## Search over strain along [001] under uniaxial stress for a wanted mean nearest-neighbour distance in W2MoO9 (Cmmm)

Which strain along [001] under uniaxial stress brings the mean nearest-neighbour distance of W2MoO9 (Cmmm) to 1.9351 Å within 0.0007 Å? MACE-MPA-0 runs in MACE decide it. The settings are limited to -0.75, 0, +0.75 and +1.5 %.

At 0 % the result is 1.9281 Å.

The result so far is too low, and stretching a crystal usually moves its atoms apart. +1.5 % is therefore next and gives 1.9350 Å. That meets the target of 1.9351 Å within tolerance after two runs. Search complete.